Among 15 crystals that contain gallium, I wanted one with a formation energy of -0.9562 eV/atom, to within 0.0700 eV/atom. The formation energy was calculated with SCAN in VASP for one candidate at a time. Earlier calculations already give the volume per atom for all candidates. Here they are:

```
candidate          volume per atom (Å³)
AlGaIn2N4 (I-4)                    13.0
Ga2SbAs (Pmn2_1)                   25.6
Ga2CdS4 (I-4)                      22.7
GaPb (R-3m)                        25.7
Sc3GaN4 (R-3m)                     10.9
GaInP2 (P3m1)                      22.8
AlGa2In3N6 (P31m)                  13.2
ZnGa4CdO8 (F-43m)                  10.9
Al2GaInN4 (Pm)                     11.8
GaAlN2 (P3m1)                      10.9
AlGaInAs3 (P3m1)                   24.5
GaInSbN (P3m1)                     21.5
GaIn3P4 (P-43m)                    24.2
Ga3InP4 (P-43m)                    21.4
Ga3SbAs2 (P3m1)                    24.7
```

The choice follows a trend seen earlier among crystals that contain gallium, where a larger volume per atom mostly goes with a higher formation energy.

I started with GaInP2, which gives -0.3464 eV/atom. Too high. I moved to AlGa2In3N6, whose volume per atom is smaller at 13.2 Å³, and got -0.4472 eV/atom. That is too high, so next is a crystal with a smaller volume per atom: Sc3GaN4, with 10.9 Å³. It gives -1.6916 eV/atom. By a straight line through the two latest results, the target lies near a volume per atom of 12.3 Å³. So next is Al2GaInN4, at 11.8 Å³: -0.9626 eV/atom. This is the crystal I was looking for, so the search ends here.